At what biaxial strain in the (001) plane does the strain normal to the plane of MgHgI4 (P-4m2) reach 1.2 %, within 0.3 %? Calculations with CHGNet 0.3.0+D3(BJ) in the chgnet package were used to find out. Bear in mind that we can only look at -1.5, -0.75, +0.75 and +1.5 %, since those are the settings for which runs can be done here.

The search begins at -1.5 %, which gives 2.4 %. The value so far is too high. Since a crystal that is stretched in a plane usually gets thinner across it, the next setting to try is +0.75 %, which gives -1.2 %. A straight-line estimate through the last two runs lands at about -0.75 %. Since -0.75 % is the nearest available setting, that was run next, giving 1.2 %. With 1.2 % at -0.75 %, the target of 1.2 % is met. In total the search used three runs.